### Finding the strain along [111] under uniaxial stress that gives GaPt3 (Cu3Au type) the wanted transverse strain

At which strain along [111] under uniaxial stress does the transverse strain of GaPt3 (Cu3Au type) come to 0.513 %, within 0.050 %? We answer this with PET-OMat-S calculations in UPET 0.3.1. The workflow supports runs at -1.5, -0.75, +0.75 and +1.5 % and at no other settings.

Our first run is at +1.5 % and gives -0.440 %.
So far the result is too low. We know that a crystal that is stretched in one direction usually shrinks across it, and that points the search toward -0.75 %. The run with -0.75 % gave 0.248 %.
Following a straight line through the last two runs, the target falls at about -1.62 %. So the next run is at -1.5 %, the nearest available setting, giving 0.507 %.
That is inside the tolerance for a target of 0.513 %, so we stop after three runs.